The aim is to set the biaxial strain in the (10-10) plane so that Si5Ge7 (P3m1) reaches a volume per atom of 22.64 Å³, to within 0.10 Å³. Calculations with r2SCAN in VASP 6.6.1 are used for this. Only a fixed set of settings is allowed: -3, -1.5, 0, +1.5 and +3 %.

At 0 %, the starting point, the value is 21.55 Å³. The current value is too low. It is known that stretching a crystal usually gives it more volume. This points towards +1.5 %, which gives 22.08 Å³.

From the last two runs, a linear estimate gives roughly +3.1 %. The closest setting we can use is +3 %. There the value is 22.58 Å³. That lies within the tolerance. The search is complete after three runs.